The aim is to identify, among 12 crystals of space group P-6m2, one with a transverse speed of sound of 3.361 km/s within 0.100 km/s, and to this end the candidates are calculated one at a time with PBEsol in the unnamed code. For all candidates the mean atomic mass is known in advance, as the following table shows.

| candidate | mean atomic mass (u) |
|---|---|
| Ti4AlInC2 | 44.7 |
| YMg | 56.6 |
| Zr2HfTaN4 | 74.7 |
| Co2SeS | 57.2 |
| Nb4VC2N3 | 48.9 |
| TiTa2CN2 | 75.0 |
| CuRu3 | 91.7 |
| ZrHfN2 | 74.4 |
| CrMo3N4 | 49.5 |
| InAu2Sn | 156.9 |
| VW3N4 | 82.3 |
| TaNi6Si4 | 58.7 |

For crystals of space group P-6m2, earlier results indicate that a higher mean atomic mass mostly comes with a lower transverse speed of sound. This relation is used to direct the search. For the first candidate, TiTa2CN2, the result is 3.931 km/s. The result is too high, so a candidate with a higher mean atomic mass is needed, and CuRu3, at 91.7 u, gives 3.397 km/s. This is accordingly the crystal that the search set out to find.